For Mg3ZnO4 (Pm-3m), the pressure is sought at which the density comes to 4.840 g/cm³, within 0.020 g/cm³. Each run is a calculation with LDA in the unnamed code. The set of settings at which calculations were possible is limited to 0, 5, 10, 15 and 20 GPa.

The search begins at 0 GPa, where the value obtained is 4.616 g/cm³.

At this stage the result is too low. It is known that pressure raises the density, and the search therefore moves to 10 GPa. This setting gives 4.851 g/cm³. The target is thus reached within the tolerance, and the search ends here.